Finding the biaxial strain in the (001) plane that gives MnCoTe2 (Pmma) a target maximum atomic spin moment

A maximum atomic spin moment of 2.42 μB, within 0.03 μB, is targeted for MnCoTe2 (Pmma) by varying the biaxial strain in the (001) plane. All runs were made in GPAW with PBEsol. Apart from -3, -2, -1 and 0 %, no settings are accessible to the runs.

Starting at 0 %, the result is 2.50 μB. -1 % was taken next, giving 2.37 μB. This follows because the first run, made at an extreme setting, was too high, so only settings on one side were left. Between the adjacent settings -1 % and 0 %, the result passes through the target of 2.42 μB, but both values miss it by more than the tolerance. The best available setting is therefore -1 %, with 2.37 μB. A linear estimate puts the crossing at about -0.6 %.